Looking for the right elastic constant C44 among crystals of two elements

In this exercise, we search 13 crystals of two elements for one with an elastic constant C44 of 26.2 GPa, to within 5.0 GPa. Each candidate is calculated separately with r2SCAN in VASP.

Earlier calculations give the volume per atom of each candidate, listed in the table below.

| candidate | volume per atom (Å³) |
|---|---|
| HfCo3 (Cu3Au type) | 12.633 |
| HfCu (CsCl type) | 16.577 |
| TiAs (P6_3/mmc) | 17.300 |
| AlSb (zinc blende) | 29.557 |
| FeCo (CsCl type) | 11.424 |
| BaPb2 (CdI2 type) | 37.991 |
| PdS (P4_2/m) | 17.367 |
| AlAu (R-3m) | 16.775 |
| Hf3Pd5 (P4/mmm) | 17.102 |
| MgW2 (cubic Laves) | 18.040 |
| WSi2 (I4/mmm) | 13.429 |
| CeO (rock salt) | 15.287 |
| MgO (P4_2/mnm) | 12.293 |

Earlier results for crystals of two elements show that those with a larger volume per atom mostly have a lower elastic constant C44. We use this to guide the choice.

For CeO, our first candidate, the calculation gives 59.8 GPa. Since we are above the target, we move to a larger volume per atom and try MgW2, with a volume per atom of 18.040 Å³. This gives 83.4 GPa. The result for MgW2 is further off, although the rule of thumb said otherwise. This shows that the volume per atom does not tell the whole story. We go on. We need a lower result, which points to a larger volume per atom. AlSb, with 29.557 Å³, gives 41.0 GPa. Too high. Next is BaPb2, whose volume per atom is larger, at 37.991 Å³. Its result is 24.7 GPa. This is within the tolerance, so this crystal is the one we were looking for.